A prescribed Poisson's ratio for InAgO2 (R-3m) and the biaxial strain in the (0001) plane required to reach it

The following question is considered: at which biaxial strain in the (0001) plane is a Poisson's ratio of 0.3896 obtained for InAgO2 (R-3m), within 0.0006? It is answered by calculations with PBEsol in Quantum ESPRESSO. The settings open to calculation are restricted to -1, -0.5, 0, +0.5 and +1 %.

The search is begun at 0 %, where 0.3834 is obtained. The result lies below the target, and one run does not indicate the direction of change. A second run is therefore made at +1 %, giving 0.3780. A straight line through the last two runs reaches the target at about -1.15 %. The nearest available setting is -1 %, which gives 0.3892. With this result the target of 0.3896 is reached within the tolerance, and the search is ended.

All runs described in the preceding paragraphs are collected in the following table, in the order in which they were performed.

| strain (%) | Poisson's ratio |
|---|---|
| 0 | 0.3834 |
| 1 | 0.3780 |
| -1 | 0.3892 |